At what biaxial strain in the (0001) plane does the mean nearest-neighbour distance of Nb2Cr2SiC3 (P3m1) come to 2.168 Å, within a tolerance of 0.001 Å? Calculations with PET-OMat-S in UPET are used to find out. For this question the available runs cover -1, -0.5, 0, +0.5 and +1 % only.

The first run, at 0 %, gives 2.171 Å. The value so far is too high, and since stretching a crystal usually moves its atoms apart, the next setting to try is -0.5 %, which gives 2.168 Å. This result lies within the tolerance, and the search ends.